Using LAK in VASP 6.6.1, I searched for the share of B replaced by Al that brings the density of BP (zinc blende) to 2.57 g/cm³, within 0.03 g/cm³. The settings are limited to 0, 25, 50, 75 and 100 %, so any run has to use one of them.

I began with a run at 25 % and got 2.71 g/cm³.

The value is too high, and one run alone does not show the direction. A second run at 75 % gave 2.44 g/cm³.

Drawing a straight line through the last two results, I expected the target near 51 %. The closest setting I could use was 50 %, which gave 2.57 g/cm³.

Since this lies within the tolerance, no further runs were needed. The search took three runs in total.

The table below lists every run described above, in the order in which I made them.

```
share replaced (%)	density (g/cm³)
25	2.71
75	2.44
50	2.57
```